## The biaxial strain in the (0001) plane at which Si2GeC (P3m1) reaches a given density

For Si2GeC (P3m1), the question is which biaxial strain in the (0001) plane brings the density to 3.70 g/cm³, within 0.02 g/cm³. Runs with PBE in Quantum ESPRESSO 7.5 settle it. Calculations are available only at the following settings: -3, -1.5, 0, +1.5 and +3 %.

The first run, at 0 %, gives 3.78 g/cm³.
It helps here to recall that stretching a crystal usually lowers its density. The value obtained so far is too high, so the next run uses +1.5 %, on the side this indicates, and yields 3.69 g/cm³.
The result meets the target of 3.70 g/cm³ within the tolerance, which ends the search after two runs.